Screening of films that contain rubidium for a target ionisation energy

Calculations with HSE06@PBE in GPAW are used to find, among 14 films that contain rubidium, one with an ionisation energy of 4.7 eV within 0.2 eV. Each calculation treats a single candidate. All calculations use structures relaxed beforehand with PBEsol. The band gap of each candidate is known from earlier calculations and is listed in the following table.

```
candidate        crystal structure                     film  band gap (eV)
RbKPtC2(11-20)                   –  10 Å, Rb at the surface           1.58
Cs5RbCl6(10-10)              P-3m1                    8.4 Å           4.66
RbK2Cl3(110)                I4/mmm                    6.3 Å           6.10
RbSrCO3F(11-20)                  –    8 Å, O at the surface           5.23
RbH(001)                 rock salt                   11.9 Å           3.53
Cs2RbKS6(010)                   Cm                   11.4 Å           2.53
Rb3Sb(0001)               P6_3/mmc                   11.1 Å           0.75
RbAuO2(100)                   Cmcm                    7.1 Å           2.64
Rb4PdPtC4(010)                C2/m                    5.3 Å           1.46
RbKCl2(110)                      –   9 Å, Rb at the surface           5.61
RbAuTe(001)                   Pmma                   14.4 Å           1.46
RbK5Cl6(010)                  C2/m                   13.4 Å           5.66
Rb4HCl3(110)                P4/mmm                    6.5 Å           3.88
CsRbO2(100)                   Imm2                    6.3 Å           2.15
```

In earlier results for films that contain rubidium, the band gap and the ionisation energy mostly rise together, a larger band gap corresponding to a higher ionisation energy. This trend directs the search.

The first calculation, for RbK5Cl6(010), yields an ionisation energy of 6.9 eV.

Too high a result calls for a smaller band gap. The candidate RbH(001), at 3.53 eV, gives 4.2 eV.

A straight line through the two latest results reaches the target at a band gap near 3.92 eV. With 3.88 eV, Rb4HCl3(110) is the nearest remaining candidate and gives 4.7 eV.

The crystal thus meets the target of 4.7 eV, and no further candidate is examined.